Which of 10 films that contain titanium has a net spin moment per atom of 0.822 μB, within a tolerance of 0.030 μB? To answer this, the net spin moment per atom is computed for each candidate in turn with r2SCAN in the unnamed plane-wave code. The calculations rest on crystal structures obtained beforehand by relaxation with PBEsol.

The table below lists the density of states near the Fermi level of every candidate, taken from earlier calculations.

| candidate | crystal structure | film | DOS within 0.2 eV of the Fermi level (states/eV per atom) |
|---|---|---|---|
| Ti3CrCN3(010) | Cm | 7.5 Å | 0.37 |
| TiVO4(100) | P-42_1m | 4.6 Å | 0.25 |
| ZrTiCoSi2(100) | I-4m2 | 5.6 Å | 0.49 |
| Ti2Nb2SeO7(100) | – | 13 Å, Se at the surface | 0.35 |
| TiAu(110) | Pmma | 3.6 Å | 0.79 |
| Ti3Sn(110) | Fm-3m | 6.9 Å | 0.82 |
| Ti3CrN4(010) | C2/m | 5.9 Å | 0.38 |
| Ti3O5(001) | Cmcm | 9.9 Å | 0.35 |
| Zr3TiW2C6(11-20) | – | 9 Å, Ti at the surface | 0.33 |
| Zr2Ti2VN5(010) | Imm2 | 4.4 Å | 0.51 |

In films that contain titanium, a higher density of states near the Fermi level has usually been associated with a larger net spin moment per atom. This observation, limited to films that contain titanium, guides the order in which candidates are examined.

1. The first calculation concerns Ti3CrCN3(010) and yields a net spin moment per atom of 0.293 μB.
2. Because this value is below the target, the next calculation concerns TiAu(110), whose density of states near the Fermi level is higher, at 0.79 states/eV per atom. It returns 0.758 μB.
3. This result is too low, so a crystal with a higher density of states near the Fermi level is taken next: Ti3Sn(110), whose density of states near the Fermi level is 0.82 states/eV per atom. It gives 0.834 μB.

This crystal thus satisfies the condition of the search, which ends here.